Finding the strain along [111] under uniaxial stress that gives ZnS (zinc blende) a target volume per atom

For ZnS (zinc blende), the strain along [111] under uniaxial stress is varied until the volume per atom comes to 19.71 Å³ within 0.01 Å³. Runs use LAMMPS with Stillinger-Weber. Runs are possible only at -2, -1, 0, +1 and +2 %.

The search starts at 0 % with a result of 19.75 Å³.
It is known that stretching a crystal usually gives it more volume. As the value so far is too high, -1 % is chosen next and yields 19.71 Å³.
The tolerance is met, which completes the search after two runs.